### Searching among crystals that contain gallium for a given transverse speed of sound

Which of 12 crystals that contain gallium has a transverse speed of sound of 2.8 km/s, to within 0.1 km/s? We calculate the transverse speed of sound with LDA in VASP, one candidate at a time.

Earlier calculations give the following values of volume per atom for the candidates.

| candidate | volume per atom (Å³) |
|---|---|
| Ga4Sb3As (P-43m) | 26.3 |
| Ga2In2SbAs3 (Amm2) | 26.2 |
| Ga3SbAsP (P3m1) | 23.1 |
| VGaO4 (Cmcm) | 11.1 |
| LuGaO3 (R3c) | 10.8 |
| AlGaIn2SbAs3 (Pm) | 26.1 |
| Ba2ScGaO4F2 (I4/mmm) | 13.0 |
| Y2Al3GaN6 (P3m1) | 10.3 |
| Mg2GaAgTe4 (I-42m) | 30.7 |
| AlGaAu2O4 (R-3m) | 11.2 |
| Ga2InN3 (P3m1) | 12.4 |
| ScGaIn2O6 (R3) | 11.4 |

Among crystals that contain gallium, a larger volume per atom has mostly gone together with a lower transverse speed of sound in earlier results, and this guides our choice.

Starting with VGaO4, we obtain 3.6 km/s. The result is above the target. We therefore try Ga3SbAsP, with a larger volume per atom of 23.1 Å³, and obtain 2.8 km/s. The result for Ga3SbAsP, 2.8 km/s, meets the target. Two runs were needed in all.